Using r2SCAN in VASP 6.6.1, we look for the pressure at which Sr2ZrTiO6 (Pmm2) reaches a volume per atom of 13.10 Å³, allowing 0.03 Å³ either way. Only a fixed set of settings is available for runs, namely 0, 2, 4, 6 and 8 GPa.

Starting at 0 GPa, we get 13.30 Å³.
Running 4 GPa next gives 12.97 Å³. The choice of side comes from the fact that pressure lowers the volume per atom, and the value before it was too high.
A straight line through the last two runs reaches the target at about 2.4 GPa. The nearest available setting is 2 GPa, which gives 13.12 Å³.
With that, the result is inside the tolerance and no further runs are needed.